**Determination of the biaxial strain in the (0001) plane at which HfRhGe (P-62m) attains a prescribed volume per atom**

Calculations with SevenNet-0, performed with SevenNet, are used to establish at which biaxial strain in the (0001) plane the volume per atom of HfRhGe (P-62m) comes to 16.72 Å³ within 0.01 Å³. The settings open to calculation are restricted to -2, -1, 0, +1 and +2 %.

A first calculation is made at 0 %, giving 16.67 Å³. Because the current result is too low and stretching a crystal usually gives it more volume, the search proceeds to +2 %. The value found there is 16.77 Å³.

A straight line drawn through the last two points meets the target at about +1.0 %. The next run is carried out at the nearest available setting, +1 %, with the result 16.72 Å³. The deviation from the target of 16.72 Å³ is within the tolerance, so the search stops here, after three runs in all.